# Selecting among crystals of two elements by Young's modulus

The task is to find, among 12 crystals of two elements, a crystal with a Young's modulus of 213 GPa. The tolerance is 9 GPa. The calculations use SevenNet-l3i5 in SevenNet 0.13.0, one candidate at a time.

The mean nearest-neighbour distance of every candidate is known from earlier calculations. It is shown below.

| candidate | structure | mean nearest-neighbour distance (Å) |
|---|---|---|
| Li11Co2 | I-43m | 2.686 |
| Ag2Au7 | P-31m | 2.919 |
| Fe5B2 | C2/c | 2.060 |
| CoCu2 | I4/mmm | 2.470 |
| Ni4Ru5 | I4/mmm | 2.545 |
| CdS | wurtzite | 2.571 |
| SiC | rock salt | 2.026 |
| Si11Ge3 | R3m | 2.384 |
| MnSi2 | I4/mcm | 2.347 |
| Cu3Pd | Cu3Au type | 2.628 |
| CdP4 | P2_1/c | 2.296 |
| CoNi3 | I4/mmm | 2.481 |

Earlier results for crystals of two elements help here. In them, mean nearest-neighbour distance and Young's modulus mostly move in opposite directions. The choice of candidate follows from this.

The first candidate is CoNi3. Its Young's modulus comes out at 269 GPa.

This is above the target. A larger mean nearest-neighbour distance should help. CdS has a mean nearest-neighbour distance of 2.571 Å, and its result is 41 GPa.

This is below the target. A smaller mean nearest-neighbour distance should help. Ni4Ru5 has a mean nearest-neighbour distance of 2.545 Å, and its result is 204 GPa.

This is within the tolerance of the target. This crystal is the one we were looking for.